Picking a crystal with a set band gap from crystals that contain lanthanum

To find a crystal among 16 crystals that contain lanthanum with a band gap of 2.750 eV (within 0.100 eV), I calculated candidates one at a time using LDA in FLEUR. Structures came from an earlier relaxation with PBE.

Each candidate's mean atomic mass is already available and listed here.

| candidate | structure | mean atomic mass (u) |
|---|---|---|
| LaYAl2O6 | Imm2 | 38 |
| LaFe2Ge2 | I4/mmm | 79 |
| Li3LaBiP | P3m1 | 67 |
| LaSb | rock salt | 130 |
| LaCuSbO | P4/nmm | 85 |
| LaAlO3 | P3m1 | 43 |
| LaIn3 | Cu3Au type | 121 |
| LaAl2BiO6 | P4/nbm | 50 |
| LaBeSbO | P4/nmm | 71 |
| LaYCo6Sn4 | P6/mmm | 88 |
| LaYAl2O6 | P4/mmm | 38 |
| LaPd2Ge2 | I4/mmm | 99 |
| LaLuH6 | R-3m | 40 |
| La2TiPbO6 | R-3 | 63 |
| LaYMgO4 | I4mm | 45 |
| La2MgTiO6 | P2_1/c | 45 |

The choice is guided by a trend seen in earlier results for crystals that contain lanthanum: a higher mean atomic mass mostly goes with a smaller band gap.

The first candidate is LaCuSbO, and its band gap comes out as 0.000 eV.

With the last result too low, LaYAl2O6 (Imm2) follows (mean atomic mass 38 u, which is lower), and it gives 4.071 eV.

Based on a straight line through the previous two results, a mean atomic mass of about 53 u should do it. That makes LaAl2BiO6 (50 u) the best choice left, and it gives 2.802 eV.

With that, the search is over, since this crystal meets the target within tolerance.